**A screen of crystals that contain magnesium by minimum direct gap**

The aim is to find, among 11 crystals that contain magnesium, a crystal whose minimum direct gap is 5.3 eV to within 0.2 eV. Candidates were calculated one after another using r2SCAN+D3(BJ) in VASP 6.6.1. Structural relaxation was carried out beforehand with PBE, and the resulting structures were used without further change. The mean atomic mass is available for all candidates and is tabulated here.

\begin{tabular}{lrr}
\hline
candidate & structure & mean atomic mass (u) \\
\hline
MgSiO3 & P2\_1/c & 20.08 \\
MgTe & wurtzite & 75.95 \\
MgSiO3 & Pnma & 20.08 \\
MgZn4S5 & R3m & 44.61 \\
MgZnCdS3 & P3m1 & 49.71 \\
MgH2 & rutile & 8.77 \\
MgGeO3 & C2/m & 28.99 \\
MgSnO3 & C2/m & 38.20 \\
MgZn5O6 & Cm & 37.27 \\
MgCd4Se5 & R3m & 86.88 \\
MgGeO3 & C2/c & 28.99 \\
\hline
\end{tabular}

Among crystals that contain magnesium, a higher mean atomic mass has in earlier results mostly gone together with a smaller minimum direct gap, and the search makes use of this.

A first calculation on MgZn4S5 yields 2.7 eV. As the result falls short of the target, the search moves to a lower mean atomic mass. The next candidate, MgH2 (8.77 u), yields 5.2 eV. This crystal meets the target within the tolerance and is the one sought.